## Control of mean nearest-neighbour distance in Ti3VSi8 (Amm2) by biaxial strain in the (001) plane

We determine the biaxial strain in the (001) plane at which the mean nearest-neighbour distance of Ti3VSi8 (Amm2) reaches 2.41 Å to within 0.01 Å, using LDA calculations in VASP. No settings other than -2.4, -1.6, -0.8 and 0 % were included in the calculations.

A first run is performed at 0 % and gives 2.46 Å. The result to date is too high. It is established that stretching a crystal usually moves its atoms apart, so the search continues with -0.8 %, for which a value of 2.44 Å is obtained. The last step moved in the right direction but not far enough, so the next run is at -1.6 %, further along. It gives 2.43 Å. The last step went the right way but stopped short of the target, so -2.4 % is tried next, returning 2.41 Å. The target is reproduced within the tolerance, and the search terminates at this point.